For GaB2N3 (Imm2), the question was at which biaxial strain in the (001) plane its mean nearest-neighbour distance would equal 1.6314 Å, to within 0.0010 Å. Runs with PBEsol in Quantum ESPRESSO 7.5 were made to answer it. Runs were possible at -1.6, -0.8, 0, +0.8 and +1.6 % and at no intermediate or further settings.

Starting at −1.6 %, the first result was 1.6100 Å. At this stage the result was too low. It is known that stretching a crystal usually moves its atoms apart, so the search moved to 0 %. There the value was 1.6206 Å. A linear estimate from the last two runs put the target at about +1.63 %, so the next run was made at the nearest available setting, +1.6 %. It gave 1.6314 Å. This was within the tolerance, and the search ended there.